The aim is to find, among 11 crystals of space group P2/m that contain molybdenum, a crystal whose minimum optical phonon frequency is 180.8 cm⁻¹ within 2.0 cm⁻¹. We use PBEsol in VASP and calculate one candidate at a time.

The table below lists the volume per atom of each candidate, taken from earlier calculations.

```
candidate  volume per atom (Å³)
WMo3                     15.451
HfVMo2                   15.872
HfTiMo2                  16.521
NbWMo2                   15.899
TiMo3                    15.264
ZrVMo2                   15.986
TiNbMo2                  15.866
NbVMo2                   15.229
TiTaMo2                  15.919
TaWMo2                   15.929
TaNbMo2                  16.326
```

Earlier work on crystals of space group P2/m that contain molybdenum shows that their minimum optical phonon frequencies mostly fall as their volumes per atom grow, so the volume per atom of a candidate is a fair guide to its minimum optical phonon frequency.

For NbVMo2, the first candidate, the minimum optical phonon frequency is 188.4 cm⁻¹. We need a lower value, so we choose WMo3 with its larger volume per atom of 15.451 Å³. It gives 144.1 cm⁻¹. A straight line through the last two points reaches the target at a volume per atom near 15.267 Å³. The best match left is TiMo3, with a volume per atom of 15.264 Å³, which gives 185.9 cm⁻¹. We did not find the crystal we were looking for. The results and the guiding rule narrow the volume per atom down to the range from 15.264 Å³ to 15.451 Å³, yet no untried candidate on our list sits inside it. Of everything computed, TiMo3's value of 185.9 cm⁻¹ came closest.